The volume per atom of Sb2TeSe2 (R-3m) should come to 26.987 Å³, within 0.020 Å³. The strain along [11-20] under uniaxial stress that achieves this is sought with LDA in VASP 6.6.1. At -2, -1, 0, +1 and +2 % a run is possible, and at no other setting.

The first run, at -1 %, gives 27.035 Å³. So far the result is too high, and stretching a crystal usually gives it more volume. That points to -2 %, which gives 26.942 Å³. The search ends without a match. Between the neighbouring settings -2 % and -1 % the target of 26.987 Å³ is crossed, yet both results miss the tolerance. -2 % comes closest, at 26.942 Å³. Linear interpolation puts the target near -1.5 %.